Calculations with PBEsol in VASP 6.6.1 determine the strain along [0001] under uniaxial stress at which ZrMoCN (P3m1) has a Fermi velocity of 3.31 ×10⁵ m/s, to within 0.02 ×10⁵ m/s. The available settings are limited to -3, -1.5, 0, +1.5 and +3 %.

First run, at 0 %: 3.25 ×10⁵ m/s.

The value is too low, and one run does not show the direction. A second run at +1.5 % gives 3.31 ×10⁵ m/s.

The target is 3.31 ×10⁵ m/s, and this result is within tolerance. The search ends after two runs.